The question for AlB7N8 (Fmm2) is at which pressure its volume per atom reaches 8.94 Å³, within 0.02 Å³. We answer it with PBE+D3(BJ) calculations in VASP 6.6.1. The choice is restricted to the settings we can actually run, which are 0, 0.5, 1 and 2 GPa.

We start at 0 GPa and get 9.42 Å³. So far the result is too high. We know that pressure lowers the volume per atom, so that points to 1 GPa as the next setting. It gives 9.15 Å³. The straight line through the two most recent runs hits the target around 1.78 GPa. At 2 GPa, the nearest available setting, we get 8.95 Å³. That is inside the tolerance, so the search stops here after three runs.